Determination of the biaxial strain in the (010) plane that sets the density of SrBiIO2 (Cmcm)

The task is to find the biaxial strain in the (010) plane at which the density of SrBiIO2 (Cmcm) reaches 6.763 g/cm³, within 0.006 g/cm³. This is determined by calculations with PBEsol in the unnamed plane-wave code. Runs are limited to -1, -0.5, 0, +0.5 and +1 %.

The first run, at +0.5 %, gives 6.696 g/cm³.

The current result is too low. Since stretching a crystal usually lowers its density, the next run uses 0 %, on the side this indicates. It gives 6.728 g/cm³.

A straight line through the last two points meets the target at about -0.55 %, so the next run is at -0.5 %, the nearest available setting. It gives 6.761 g/cm³.

This meets the target of 6.763 g/cm³ within the tolerance, and the search stops here.

All runs are summarised below in the order of execution.

\begin{tabular}{lr}
\hline
strain (\%) & density (g/cm³) \\
\hline
0.5 & 6.696 \\
0 & 6.728 \\
-0.5 & 6.761 \\
\hline
\end{tabular}